The target is a maximum zone-centre phonon frequency without LO shift of 969 cm⁻¹ for ZnSiN2 (P3m1), within 1 cm⁻¹. The setting to vary is the biaxial strain in the (0001) plane. Each run uses PBE in VASP 6.6.1. The available settings are 0, +0.75, +1.5 and +2.25 %, and no others.

The first run is at 0 %. It gives 985 cm⁻¹. The first value was too high, and it came from an end setting. Only one direction is open. The next run uses +1.5 % and gives 969 cm⁻¹. This is within the tolerance of the target value. We stop here after two runs.